Searching crystals that contain arsenic for a wanted minimum direct gap

This search covers 9 crystals that contain arsenic. The goal is a minimum direct gap of 2.38 eV, within 0.20 eV. Candidates are calculated one at a time with PBEsol in CP2K 2026.2. The atomic positions and cells had already been relaxed with r2SCAN. The table below lists the candidates with their known mean atomic mass.

\begin{tabular}{lrr}
\hline
candidate & structure & mean atomic mass (u) \\
\hline
CsAsF6 & R-3 & 40 \\
Al3AsP2 & P-4m2 & 36 \\
InAsO4 & P3\_121 & 42 \\
CaBiAsO6 & P312 & 47 \\
CsHgAs3O6 & R3 & 59 \\
NaAsIN & R3m & 60 \\
Ga3As2P & I-4m2 & 65 \\
InPbAsSe & R3m & 119 \\
RbAsF6 & R-3 & 34 \\
\hline
\end{tabular}

We know something about crystals that contain arsenic from earlier results. When their mean atomic mass rises, their minimum direct gap mostly falls. So a candidate with a higher mean atomic mass likely has a smaller minimum direct gap.

First comes Ga3As2P. The calculated minimum direct gap is 0.74 eV. The result is below the target. The next candidate should have a lower mean atomic mass. We take InAsO4, whose mean atomic mass is 42 u. It gives 2.46 eV. The result is close enough to the target. This crystal is the answer.